The task is to find the biaxial strain in the (0001) plane at which the maximum zone-centre phonon frequency without LO shift of AlGa2N3 (P3m1) reaches 738.33 cm⁻¹, within 1.00 cm⁻¹. PBEsol calculations in VASP 6.6.1 provide the answer. We can run calculations only at -1, 0, +1 and +2 %.

Starting at -1 %, the result is 754.82 cm⁻¹. The search opens at the extreme end of the range, and the result there is too high. That leaves settings on one side only. We run +1 % next and obtain 737.94 cm⁻¹.

The target is met at +1 %, where the value is 737.94 cm⁻¹. The search uses two runs. Between the calculated points, the value reaches exactly 738.33 cm⁻¹ at roughly +0.95 %.